Searching crystals that contain zinc for a target elastic constant C12

The task is to find which of 9 crystals that contain zinc has an elastic constant C12 of 104.5 GPa, to within 3.0 GPa. We work through the candidates one by one. The calculations use MACE-MPA-0+D3(BJ) in MACE. The table below lists the formation energy of each candidate. These values come from earlier calculations.

| candidate | formation energy (eV/atom) |
|---|---|
| Mg4Zn3O7 (R-3m) | −2.33 |
| ZnSe3C (R-3c) | 0.22 |
| ZnO (zinc blende) | −1.57 |
| Mg3Zn2Se5 (I4/mmm) | −0.98 |
| Zn3Cd2HgSe6 (P3m1) | −0.54 |
| MgZnSe2 (R3m) | −0.96 |
| Zn3Hg3Te5S (P3m1) | −0.23 |
| Zn2Cd2TeSe3 (R3m) | −0.51 |
| MgZnSe2 (P6_3mc) | −0.96 |

The choice was guided by earlier results for crystals that contain zinc. In that group, those with a higher formation energy mostly have a lower elastic constant C12.

We start with MgZnSe2 (R3m). The result is 42.4 GPa.

Since the result is too low, we look for a lower formation energy. Mg4Zn3O7 has −2.33 eV/atom. Its result is 105.3 GPa.

It meets the target within the tolerance. The search needed two runs to find this crystal.